# A crystal with the chosen maximum atomic spin moment among crystals of the NiAs type

This entry searches 9 crystals of the NiAs type for one with a maximum atomic spin moment of 2.0 μB, allowing 0.1 μB. I calculate candidates in turn with PBE, using GPAW.

Earlier calculations already give the volume per atom for every candidate. These values are collected in the following table.

| candidate | volume per atom (Å³) |
|---|---|
| FeGe | 13.71 |
| VSe | 17.81 |
| MnS | 16.10 |
| MnSe | 19.14 |
| MnBi | 23.00 |
| AlCo | 12.38 |
| CrSb | 20.35 |
| MnP | 13.05 |
| CrAs | 16.22 |

Earlier results for crystals of the NiAs type show that those with a larger volume per atom mostly have a larger maximum atomic spin moment. This guides the choice of the next candidate.

1. I start with AlCo, which gives 0.7 μB.
2. The result is below the target. I turn to a crystal with a larger volume per atom, CrAs (16.22 Å³), which gives 2.4 μB.
3. A straight line through the last two results puts the target at a volume per atom of about 15.32 Å³. Of those left, MnS comes nearest (16.10 Å³). It gives 3.8 μB.
4. Against the tendency, MnS moved the value away from the target. Volume per atom is clearly not all that counts. I continue. Since the value is too high, a smaller volume per atom is needed. MnP has 13.05 Å³ and gives 2.0 μB.

So this is the crystal that fits the target of 2.0 μB. The search ends after four runs.